For RbYS2 (R-3m), the biaxial strain in the (11-20) plane giving a maximum zone-centre phonon frequency without LO shift of 265.69 cm⁻¹, with a tolerance of 0.70 cm⁻¹, was searched for. The calculations were carried out at the PBEsol level using SIESTA. Only the settings -2, -1, 0, +1 and +2 % can be used for the runs.

The starting point was 0 %, for which 270.06 cm⁻¹ was found. With the value above the target and only one run available, a second point was required. At -1 %, 274.86 cm⁻¹ was obtained.

The last two results, joined by a straight line, place the target at about +0.9 %. At +1 %, the nearest setting available, 268.58 cm⁻¹ was obtained. A linear estimate from the two most recent runs gives about +1.9 %. Since +2 % is the nearest available setting, it was used. The result was 265.43 cm⁻¹. The tolerance is met, and the search is concluded with four runs in total.